The question addressed here is what strain along [0001] under uniaxial stress gives Rb3BrCl2 (P-6m2) a band gap of 5.399 eV, to within 0.010 eV. Each step is a calculation with HSE06@PBE, carried out in GPAW 26.7.0. The crystal structures had been relaxed beforehand with PBE, not with the method used for these calculations. The available settings are limited to -2.4, -1.2, 0, +1.2 and +2.4 %.

Run 1 is at 0 % and gives 5.350 eV. As the result falls short of the target and one run cannot indicate the way to go, a further calculation is done at -2.4 %, with a result of 5.449 eV. The last two runs, joined by a straight line, point to about -1.2 %. Taking the nearest available setting, -1.2 %, gives 5.401 eV. As this is close enough to the target of 5.399 eV, no further runs were needed.

All of the runs described above are given in the following table, in the order in which they were made.

| strain (%) | band gap (eV) |
|---|---|
| 0 | 5.350 |
| -2.4 | 5.449 |
| -1.2 | 5.401 |